### A target ionisation energy and where to find it among films with (001) faces

Which of these 8 films with (001) faces has an ionisation energy of 9.2 eV, within 0.1 eV? The ionisation energy is calculated for one candidate at a time with PBEsol in VASP.

For reference, the table below gives the mean nearest-neighbour distance of the candidates, taken from earlier calculations.

```
candidate     crystal structure                   film  mean nearest-neighbour distance (Å)
PbTe(001)             rock salt                 19.3 Å                                3.096
LaNbO4(001)              I4_1/a                  5.7 Å                                1.940
YN(001)                       –  7 Å, Y at the surface                                2.350
TaInO4(001)                P2/c                  5.2 Å                                1.911
CO2(001)               P4_12_12                  7.0 Å                                1.324
Sc2GaN3(001)             I4/mmm                  6.6 Å                                2.099
RbBr(001)             rock salt                 17.0 Å                                3.405
RbCl(001)             rock salt                 13.1 Å                                3.245
```

We can use a trend seen before in films with (001) faces: a larger mean nearest-neighbour distance mostly comes with a lower ionisation energy. It points to the next candidate.

1. Candidate one is LaNbO4(001), which gives 6.8 eV.
2. That is below the target. A crystal with a smaller mean nearest-neighbour distance should help, so CO2(001) (1.324 Å) is next, giving 9.1 eV.

This crystal meets the target, and we stop.